The search seeks, among 11 crystals of two elements, one with a density of 12.090 g/cm³ to within 0.400 g/cm³, calculating each candidate in turn with PBE in the unnamed plane-wave code.

Known values of mean atomic mass for the candidates are as follows.

\begin{tabular}{lr}
\hline
candidate & mean atomic mass (u) \\
\hline
SnTe (P1) & 123.2 \\
HfB3 (R-3c) & 52.7 \\
PdBr3 (Cu3Au type) & 86.5 \\
WGe (P4/mmm) & 128.2 \\
TlBr (CsCl type) & 142.1 \\
In3O (P6/mmm) & 90.1 \\
Pt3Ir4 (F-43m) & 193.4 \\
BeH2 (P6mm) & 3.7 \\
HfB4 (I4/mmm) & 44.3 \\
W2Ge3 (P4/mmm) & 117.1 \\
Mg3B (Fm-3m) & 20.9 \\
\hline
\end{tabular}

The choice is guided by earlier results for crystals of two elements, in which the density is mostly higher where the mean atomic mass is higher.

The first candidate, HfB4, gives a density of 5.591 g/cm³.

To raise the result, WGe, with a higher mean atomic mass of 128.2 u, is calculated next: 11.833 g/cm³.

The search ends here, as this crystal fulfils the requirement.